### Biaxial strain in the (0001) plane needed for a chosen density in W3MoSe8 (P-6m2)

Which biaxial strain in the (0001) plane brings the density of W3MoSe8 (P-6m2) to 9.130 g/cm³ within 0.030 g/cm³? Runs with PBE+D3(BJ) in VASP answer this. We can only run the calculations at -3, -2, -1 and 0 %.

A first calculation at 0 % returns 8.924 g/cm³. So far the result is too low. We know that stretching a crystal usually lowers its density. This points to -2 %, which gives 9.217 g/cm³. A linear estimate from the last two runs points to about -1.4 %. We run the nearest setting, -1 %, and get 9.068 g/cm³. No setting meets the target. -2 % and -1 % are neighbours, and the target of 9.130 g/cm³ lies between their results. Neither is within the tolerance. The closest is -1 %, with 9.068 g/cm³. A straight line between the two reaches 9.130 g/cm³ at about -1.4 %.